### Searching crystals that contain silicon for a target band gap

Among 12 crystals that contain silicon, we look for one with a band gap of 5.4 eV within 0.2 eV, calculating the band gap with PBEsol in SIESTA for one candidate at a time. We use crystal structures that were relaxed beforehand with r2SCAN. For all candidates, the mean atomic mass is known in advance, as the following table shows.

```
candidate    structure  mean atomic mass (u)
HfTiSiC            R3m                    67
Si2GeSnO8           C2                    31
ZnSiO3            Imm2                    28
SiO2            rutile                    20
Li2SiF6           P321                    17
Mn5Si3        P6_3/mcm                    45
Si3Ge2PbN8          Pm                    39
TaVSi2As2         P4mm                    73
TiSi3O8          P-4m2                    22
Si2Ge3SnPbC         Pm                    76
ZrSiGeO6            P2                    32
Nb5Si3        P6_3/mcm                    69
```

Among crystals that contain silicon, a higher mean atomic mass mostly goes with a smaller band gap, according to earlier results. The search uses this to pick the next candidate. The search starts at ZrSiGeO6, whose band gap is 4.6 eV. We continue with TiSi3O8, whose mean atomic mass is lower at 22 u, because the last result is too low. This yields 4.2 eV. Contrary to the rule of thumb, TiSi3O8 takes the result further from the target, which shows that the mean atomic mass is not all that counts. We continue with Li2SiF6, whose mean atomic mass is lower at 17 u, because the last result is too low. This yields 8.4 eV. A straight line through the last two results puts the target at a mean atomic mass of about 21 u. Of the remaining candidates, SiO2 comes closest, with 20 u, and gives 5.4 eV. This crystal is the one the search looks for, so it ends here.